**Choosing the biaxial strain in the (0001) plane that gives BeO (wurtzite) a wanted band gap**

We look for the biaxial strain in the (0001) plane at which BeO (wurtzite) has a band gap of 7.68 eV. A deviation of up to 0.01 eV is accepted. The calculations use PBEsol in Quantum ESPRESSO. Calculations are available only at -1.5, -1, -0.5 and 0 %.

A first calculation at 0 % yields 7.52 eV.

The first run was made at a setting at one end of the range, and its value was too low, so only settings on one side remain. The next run therefore uses −1 %, which gives 7.68 eV. The result lies within the tolerance. The search took two runs in total.